### Search over biaxial strain in the (0001) plane for a target mean nearest-neighbour distance of CsLaS2 (R-3m)

The aim was to find the biaxial strain in the (0001) plane at which the mean nearest-neighbour distance of CsLaS2 (R-3m) reached 3.0408 Å, within 0.0020 Å. Each run was a PBEsol calculation in the unnamed code. Only 0, +1, +2 and +3 % were available as settings for the runs.

A first run was made at +1 %, giving 3.0521 Å.

The value so far was too high. Since stretching a crystal usually moves its atoms apart, the next run used 0 %, which gave 3.0413 Å. Since this lay within the tolerance, the search was complete.